**Search of crystals that contain gallium for a wanted minimum direct gap**

Calculations with r2SCAN in VASP 6.6.1 were used to find, among 10 crystals that contain gallium, one whose minimum direct gap is 3.823 eV, within 0.060 eV. One candidate was calculated at a time. All structures used here had first been relaxed with PBEsol. The mean atomic mass is already known for every candidate and is listed below:

```
candidate,structure,mean atomic mass (u)
ScAlGa2S6,R3,40
GaAl3N4,P3m1,26
Al3GaS6,R3,34
V3Ga3N8,Pm,34
Y3AlGaN5,Cm,43
Sr3GaN3,P6_3/m,54
Ga5InN6,Cm,46
Al2GaInN4,P-42m,37
Ga2BiN3,Cm,65
Ga5In2P7,R3m,57
```

Among crystals that contain gallium, earlier results indicate that the minimum direct gap is mostly smaller where the mean atomic mass is higher. This served as a guide in the search.

The first calculation was done for Ga5In2P7 and gave a minimum direct gap of 1.393 eV. Too low a result was obtained, and the next candidate, Al3GaS6, was picked for its lower mean atomic mass of 34 u. Its result is 2.611 eV. To bring the result up, GaAl3N4 was taken next, as its mean atomic mass of 26 u is lower. It gave 3.833 eV. This crystal is therefore the one that was looked for, and the search was ended there.